Of 8 crystals that contain silicon, the one whose extinction coefficient at 193 nm equals 1.83 to within 0.03 is to be identified. Calculations are done singly, with PBEsol using VASP.

The table below lists the band gap of the candidates, taken from previous calculations.

| candidate | band gap (eV) |
|---|---|
| ZnCu2SiSe4 (I-42m) | 0.38 |
| Ca2Ag3AuSi2S8 (P2) | 1.10 |
| CaAu2SiS4 (I222) | 0.91 |
| Mg3Cd5Si4 (P-43m) | 0.00 |
| Sr2SiGeO6 (P4/mmm) | 1.20 |
| CdCu2SiTe4 (I-4) | 0.35 |
| W2Si (P-31m) | 0.00 |
| WSi2 (P6_222) | 0.00 |

The choice is guided by a trend seen in earlier results for crystals that contain silicon: where the band gap is larger, the extinction coefficient at 193 nm is mostly lower. Starting with WSi2, the result was 3.78. As the value is too high, the search moved to a larger band gap, choosing CaAu2SiS4 (0.91 eV). The calculation gave 1.81. The result matches the target of 1.83, so this is the crystal that was looked for. The search took two runs.